We look for the biaxial strain in the (111) plane at which SrTiO3 (cubic perovskite) has a volume per atom of 11.6 Å³ (to within 0.1 Å³), using r2SCAN in the unnamed code. Runs can be performed at -4.5, -3, -1.5 and 0 %, but not at any intermediate setting.

Our first run is at 0 % and gives 11.9 Å³. Given that stretching a crystal usually gives it more volume, we step from a result that is too high to -3 %. There we find 11.4 Å³. A linear estimate from the last two results points to about -1.8 %, so we run at -1.5 % and obtain 11.7 Å³. This matches the target of 11.6 Å³ within the tolerance, so the search ends.